Screening crystals of space group Pnnm by shear modulus

Among 10 crystals of space group Pnnm, we look for one with a shear modulus of 167.67 GPa, to within 5.00 GPa. Candidates are calculated one after another with PBEsol in VASP 6.6.1.

The mean nearest-neighbour distance of every candidate is already known from earlier calculations. The table lists these values.

| candidate | mean nearest-neighbour distance (Å) |
|---|---|
| CuSe2 | 2.4166 |
| FeSe2 | 2.3300 |
| InTe | 2.8637 |
| CoTe2 | 2.5370 |
| OsS2 | 2.3171 |
| FeTe2 | 2.5153 |
| CdCl2 | 2.5972 |
| OsSe2 | 2.4488 |
| FeP2 | 2.2151 |
| RuP2 | 2.2704 |

Earlier results for crystals of space group Pnnm show that those with a larger mean nearest-neighbour distance mostly have a lower shear modulus. This guides the choice of the next candidate.

1. For the first candidate, FeSe2, the result is 102.93 GPa.
2. The value falls short of the target. A crystal with a smaller mean nearest-neighbour distance is next, FeP2 with 2.2151 Å, and it gives 165.88 GPa.

Its value matches the target of 167.67 GPa within the tolerance, so this is the crystal we were looking for.